We look for a crystal among 13 crystals of space group P2/m whose transverse speed of sound is 1.62 km/s, to within 0.06 km/s. Candidates are calculated one by one with SevenNet-0 in SevenNet.

Each candidate's mean atomic mass is known in advance and appears in the table below.

| candidate | mean atomic mass (u) |
|---|---|
| TaNb3S8 | 60 |
| Sn4Pb2Te3Se3 | 126 |
| TiTaW2 | 149 |
| Pb6SeS5 | 124 |
| FeCo3Ni4 | 58 |
| TaNb3O8 | 49 |
| ZrW2MoN4 | 76 |
| HfTiTa2N4 | 81 |
| La4SeSO4 | 73 |
| CoNi2Pt | 93 |
| ScInO3 | 42 |
| FeNi2Pt | 92 |
| TaNb3Se8 | 91 |

For crystals of space group P2/m, earlier results suggest that a higher mean atomic mass usually comes with a lower transverse speed of sound, and the search follows this. The search begins with La4SeSO4, and the result is 2.66 km/s. The value is too high, which points to a higher mean atomic mass. The next choice, TiTaW2 at 149 u, yields 1.60 km/s. That matches the target of 1.62 km/s, so this crystal is the one sought.